Which of 11 crystals that contain lead has a maximum zone-centre phonon frequency without LO shift of 106.86 cm⁻¹, within 10.00 cm⁻¹? To answer this, we calculated the maximum zone-centre phonon frequency without LO shift of the candidates one at a time, with PBE+D3(BJ) in CP2K. For each candidate we already had the mean atomic mass, as shown in the following table.

| candidate | mean atomic mass (u) |
|---|---|
| Cs2Pb2I3Cl3 (P-4m2) | 116.73 |
| RbPbIBr2 (P4/mmm) | 115.88 |
| LaPb3 (Cu3Au type) | 190.13 |
| HgPbSe2 (P3m1) | 141.43 |
| Ag2Pb3 (P-3m1) | 167.47 |
| Ag2SnPbSe4 (I-4) | 107.19 |
| Li2GePbTe4 (I-4) | 100.51 |
| CaPb3 (Cu3Au type) | 165.42 |
| GePb2C (P-4m2) | 124.76 |
| ZnPbO2 (P4/nmm) | 76.14 |
| LiAlPbAs2 (Pmmm) | 78.19 |

Within crystals that contain lead, earlier results show the mean atomic mass and the maximum zone-centre phonon frequency without LO shift moving in opposite directions for the most part, with a higher mean atomic mass mostly meaning a lower maximum zone-centre phonon frequency without LO shift, and this informed the order of the search. For Ag2SnPbSe4, the first candidate, the maximum zone-centre phonon frequency without LO shift turned out to be 209.70 cm⁻¹. That was higher than wanted, so the search continued with HgPbSe2, which has a higher mean atomic mass at 141.43 u. Its result was 171.66 cm⁻¹. The result was too high. We therefore chose a candidate with a higher mean atomic mass, CaPb3 with 165.42 u, and obtained 155.30 cm⁻¹. This is too high, so we turned next to a crystal with a higher mean atomic mass, namely Ag2Pb3, whose mean atomic mass is 167.47 u. It gave 104.44 cm⁻¹. That matches the target of 106.86 cm⁻¹, and the search was complete.